We want to find the share of Mg replaced by Sn at which Mg3ZnO4 (Pm-3m) has a density of 5.29 g/cm³, give or take 0.10 g/cm³. To do so, we run calculations with PBEsol in VASP. It helps to keep in mind that the calculations cover just 0, 33.3, 66.7 and 100 %, and nothing beyond these settings.

At 66.7 %, the starting point, the result is 6.12 g/cm³.

Since the result lies above the target and one run says nothing about the trend, a second run follows at 33.3 %. The result is 5.31 g/cm³. This is close enough to the target of 5.29 g/cm³, so the search stops after two runs.